**Dependence of the mean nearest-neighbour distance of RuS2 (Pa-3) on pressure**

The pressure at which RuS2 (Pa-3) attains a mean nearest-neighbour distance of 2.1911 Å, within 0.0020 Å, is sought through calculations with PET-OMAD-S+D3(BJ) in UPET. The computed data cover only the settings 0, 3, 6 and 9 GPa.

The search starts at 3 GPa, with 2.2124 Å. It is known that pressure usually brings the atoms closer together. As the value obtained so far is too high, 9 GPa is chosen next and yields 2.1923 Å. The result matches the target of 2.1911 Å within the tolerance, so the search ends after two runs.